The volume per atom is calculated with PBE in the unnamed plane-wave code for one candidate at a time, until one of 11 crystals of space group Cmmm gives 34.18 Å³ within 0.90 Å³. The mean atomic mass, already known for each candidate, is listed below.

| candidate | mean atomic mass (u) |
|---|---|
| CaAlBrCl3 | 42.22 |
| BeGeF4 | 26.27 |
| Al3B2P | 22.26 |
| SrRhB3 | 44.59 |
| GaH3 | 18.19 |
| TiC | 29.94 |
| TiAl2 | 33.94 |
| PtSi3Ge2 | 70.77 |
| Tl | 204.38 |
| Si5P | 28.57 |
| Si2Ge | 42.93 |

For crystals of space group Cmmm, earlier calculations indicate that the volume per atom is mostly larger where the mean atomic mass is higher. Candidates are selected with this in mind.

First, Si5P is calculated. Its volume per atom is 17.90 Å³. Too low. A higher mean atomic mass is chosen next, that of PtSi3Ge2 (70.77 u), which yields 20.38 Å³. Since the value is too low, Tl is calculated next for its higher mean atomic mass of 204.38 u. The result is 33.94 Å³. This crystal is therefore the one that was sought, and the search ends.